Runs with MACE-MPA-0 in MACE were carried out on TaTlO4 (Cmc2_1) to find the biaxial strain in the (001) plane that gives a volume per atom of 14.378 Å³, within 0.030 Å³. The runs are limited to -1.6, -0.8, 0, +0.8 and +1.6 %, and no other settings can be calculated.

A first run was made at 0 %, giving 14.517 Å³. The value obtained so far is too high. Since stretching a crystal usually gives it more volume, the next run is made with -0.8 %, which gives 14.374 Å³. As the target is reached within the tolerance, the search is stopped. Two runs were made in all. Interpolation between the runs places the exact value of 14.378 Å³ at about -0.778 %.